We look for a crystal among 9 crystals that contain scandium with a bulk modulus of 38.42 GPa, to within 7.00 GPa. Each run covers one candidate, with LDA in CP2K. Earlier calculations give the following formation energy for the candidates:

| candidate | formation energy (eV/atom) |
|---|---|
| ScBi (rock salt) | −0.838 |
| Sc2AlInN4 (P2/m) | −1.503 |
| ScInCu2O4 (C2/m) | −1.938 |
| ScAgI4 (P2/m) | −1.270 |
| ScGaIn2O6 (R3) | −2.383 |
| ScInGeTe4 (R3m) | −0.545 |
| ScAlP2 (P3m1) | −0.734 |
| Sc2AlN3 (I-4m2) | −1.848 |
| ScN (rock salt) | −2.414 |

The choice is guided by earlier results for crystals that contain scandium: there, a higher formation energy mostly means a lower bulk modulus. The first calculation, for ScN, gives 220.54 GPa. Since the value is too high, we pick ScBi, whose formation energy is higher at −0.838 eV/atom. The result is 69.78 GPa. The result is above the target, so the next candidate has a higher formation energy. ScInGeTe4, at −0.545 eV/atom, gives 39.83 GPa. This is the crystal that was looked for, and the search ends.